Target: a minimum direct gap of 2.91 eV, within 0.10 eV. The candidates are 14 crystals of four elements. We run PBE calculations in CP2K 2026.2, one crystal after another. For each candidate, the formation energy is known from earlier calculations. The table lists these values.

| candidate | structure | formation energy (eV/atom) |
|---|---|---|
| Zr2HfTiS8 | I-42m | -1.31 |
| CsYSn2O6 | I-42m | -1.73 |
| YSc2InN4 | R3m | -1.27 |
| Ba4Zr3HfO12 | Im-3m | -3.33 |
| Sc2Si3N4O3 | P-42_1m | -1.94 |
| ZrSi2GeO8 | R3m | -2.46 |
| YSc3Ga2N6 | Pmm2 | -1.21 |
| SrTiAl2O6 | P4/mmm | -2.61 |
| BaSr2Hf3O9 | P-3m1 | -3.43 |
| Lu2ScAlO6 | P-6m2 | -3.36 |
| Ba2CaHf3O9 | Amm2 | -3.39 |
| LuYAl2O6 | Pmma | -3.25 |
| Mg4ZnCdO6 | P-3m1 | -2.09 |
| Na4BN2Cl | P4/mmm | -0.68 |

We pick candidates using earlier results for crystals of four elements. In that group, a higher formation energy mostly means a smaller minimum direct gap.

For Na4BN2Cl, the first candidate, we get 0.98 eV. Below target. The next choice is Sc2Si3N4O3, with a lower formation energy of -1.94 eV/atom. Its result is 2.89 eV. The result is close enough to the target. So this crystal is the one we wanted.